**Which pressure gives LiCoSeO (R3m) the minimum optical phonon frequency we want?**

The goal is to find the pressure that brings the minimum optical phonon frequency of LiCoSeO (R3m) to 196.49 cm⁻¹, with a tolerance of 1.00 cm⁻¹. Each run is a PBEsol calculation in Quantum ESPRESSO. You can only run the calculation at the following settings: 0, 1.5, 3, 4.5 and 6 GPa.

We start at 0 GPa and get 184.31 cm⁻¹. With 3 GPa, the next run gives 197.17 cm⁻¹. This is the only direction left, because the first run used the last setting at one end of the range and its value was too low. The result is within the tolerance, and the search is finished after two runs. By interpolation, the setting for exactly 196.49 cm⁻¹ is about 2.84 GPa.